Using PBEsol in VASP, we look for the pressure at which In2O3 (Ia-3) reaches a minimum direct gap of 1.07 eV, allowing 0.02 eV either way. Before these calculations, all structures were relaxed with PBE. The available settings are 0, 3, 6, 9 and 12 GPa, and no others can be run.

At 0 GPa, the first calculation gives 0.86 eV.
With the first run at one end of the range and its value too low, the remaining choices all lie on one side. Running 3 GPa gives 0.97 eV.
A linear estimate from the last two runs gives about 5.7 GPa. The nearest setting we can use is 6 GPa, and it gives 1.06 eV.
That lands within the tolerance, so we are done after three runs.